An electron affinity of 1.249 eV, within 0.200 eV, is looked for among 13 sheets that contain oxygen. Candidates are calculated singly with PBE+D3(BJ) in Quantum ESPRESSO.

From earlier calculations, the following values of band gap are available for the candidates:

| candidate | form | band gap (eV) |
|---|---|---|
| AgNO2 | single layer | 1.3 |
| Si2CO2 | 2 layers | 2.7 |
| Si3As2O9 | single layer | 5.3 |
| Ge2CO2 | 3 layers | 1.6 |
| CdBiClO2 | single layer | 3.2 |
| SrBi2O4 | 2 layers | 2.5 |
| Hg3B2O6 | single layer | 3.5 |
| In2Cd2O5 | 2 layers | 0.7 |
| LaBiS2O | single layer | 0.9 |
| AlHO2 | 3 layers | 4.5 |
| Tl2O | 4 layers | 0.8 |
| MgH2O2 | 2 layers | 3.3 |
| SnO2 | turned 180°, O over O | 2.4 |

Among sheets that contain oxygen, a larger band gap has mostly been found together with a smaller electron affinity in earlier results. The choice of the next candidate was guided by this. In2Cd2O5 is calculated first, and its electron affinity comes out as 6.964 eV. The result is above the target. AlHO2, whose band gap is larger (4.5 eV), is calculated next, and 1.235 eV is obtained. This crystal matches the target of 1.249 eV within the tolerance and is taken as the result of the search.